Which biaxial strain in the (001) plane brings the reflectance at 589 nm of Ba2CuO3 (Immm) to 16.6 %, within 0.1 %? PBEsol calculations in VASP give the answer. Calculations can be done at 0, +1.2, +2.4 and +3.6 % and at no other settings.

A first run at +3.6 % yields 15.0 %. The opening run took the outermost setting and fell short of the target. This leaves a single direction open. Moving to +2.4 % gives 15.5 %. A straight line through the last two runs reaches the target at about -0.2 %. The nearest available setting, 0 %, gives 16.6 %. This is within tolerance of the target, so the search ends.